## Finding the strain along [100] under uniaxial stress that gives Ge6SnTe6Se (Cm) a chosen density

This search looks for the strain along [100] under uniaxial stress at which the density of Ge6SnTe6Se (Cm) equals 5.802 g/cm³, to within 0.009 g/cm³. All runs are done with PBE in CP2K. Runs can only be done at 0, +1.5, +3 and +4.5 %.

At 0 %, the first value is 5.855 g/cm³. The current result is too high, and stretching a crystal usually lowers its density. The search therefore continues with +1.5 %, which gives 5.798 g/cm³.

That meets the target within the tolerance, so the search finishes with two runs. An interpolation between the runs puts exactly 5.802 g/cm³ at about +1.39 %.